Screening films that contain zirconium by their density of states near the Fermi level

Which of 12 films that contain zirconium has a density of states near the Fermi level of 0.662 states/eV per atom, within 0.030 states/eV per atom? To find out, we calculate the density of states near the Fermi level with PBE in CP2K 2026.2, one candidate at a time. Earlier calculations already give the mean nearest-neighbour distance of each candidate, as listed in the following table.

```
candidate         crystal structure                    film  mean nearest-neighbour distance (Å)
Zr2AlInC2N2(110)                  –  9 Å, Al at the surface                                 2.16
Zr2Ir3Ru3(111)                    –  9 Å, Ru at the surface                                 2.74
Zr4CuAgPt2(110)                   –  9 Å, Ag at the surface                                 2.81
ZrTiSi2(010)                 P2_1/m                   5.6 Å                                 2.51
ZrTiN2(110)                  P4/mmm                   6.7 Å                                 2.16
ZrGa3(100)                   I4/mmm                   9.7 Å                                 2.77
Zr2TiTaSi4(100)                   –  7 Å, Ta at the surface                                 2.52
ZrNi(001)                      Cmcm                   8.0 Å                                 2.58
ScZr2C3(001)                 I4/mmm                   6.9 Å                                 2.29
Zr10Zn3Cd2(100)                   –  8 Å, Cd at the surface                                 2.96
ZrTiNb2N4(010)                 C2/m                   4.7 Å                                 2.06
ZrNiSi2(100)                 Pmn2_1                   9.6 Å                                 2.44
```

Our choice was guided by earlier results for films that contain zirconium, which show that those with a larger mean nearest-neighbour distance mostly also have a higher density of states near the Fermi level.

The calculation for ZrTiN2(110), the first candidate, gives 0.438 states/eV per atom.

We need to bring the value up, so the next crystal should have a larger mean nearest-neighbour distance. We pick ZrNiSi2(100) (2.44 Å) and get 0.426 states/eV per atom.

With ZrNiSi2(100), the value went the wrong way, contrary to what the rule of thumb suggests. Evidently the mean nearest-neighbour distance alone does not decide the outcome. We carry on. Since we are below the target, we look for a larger mean nearest-neighbour distance. For Zr2Ir3Ru3(111) it is 2.74 Å, and the result is 1.213 states/eV per atom.

From a linear estimate based on the last two results, a mean nearest-neighbour distance of about 2.53 Å should reach the target. The best match left is Zr2TiTaSi4(100), at 2.52 Å, which gives 0.650 states/eV per atom.

That matches the target of 0.662 states/eV per atom, and so this crystal is the one sought. The search took four runs in total.